Our goal was a band gap of 0.331 eV, within 0.040 eV, for CdSnP2 (I-42d). The question was which share of P replaced by As gave this, and we found out by calculation with r2SCAN in GPAW. We restricted ourselves to 0, 25, 50 and 100 %, because no calculations could be carried out at any other setting.

Our first run was at 25 %. It gave 0.559 eV. That was too high. To learn which way the value changed, we ran a second calculation at 0 %, which gave 0.779 eV.

A linear estimate from the last two runs put the target near 51 %. We used 50 %, the closest setting we could take, and obtained 0.349 eV. Since this was close enough to the target of 0.331 eV, no further runs were needed.